For Al2GaAsP2 (I-4m2), we are looking for the share of Al replaced by Pb that gives a lattice parameter c of 16.83 Å within 0.02 Å. Each run is a PET-OMat-S calculation in UPET 0.3.1. Runs are only possible at 0, 5.56, 10 and 25 %.

The first run, at 0 %, gives 16.74 Å. A value that is too low from the very end of the range narrows things down to one side. Our next run therefore used 5.56 %, and it returned 16.82 Å. That is within the tolerance, so the search ends here after two runs.